This page tracks a search: what pressure brings the effective hole mass of ZrPCl (P-4m2) to 0.993 mₑ, to within 0.004 mₑ? The calculations use vdW-DF-cx in SIESTA 5.4.2. We pick the answer from 0, 0.5, 1 and 2 GPa, because those are the only settings we can run.

We begin with 0 GPa, which gives 1.049 mₑ.

We begin at the edge of the range and get a value that is too high. This leaves one direction open, so we continue with 1 GPa and obtain 0.991 mₑ. With this result inside the tolerance, the search is complete.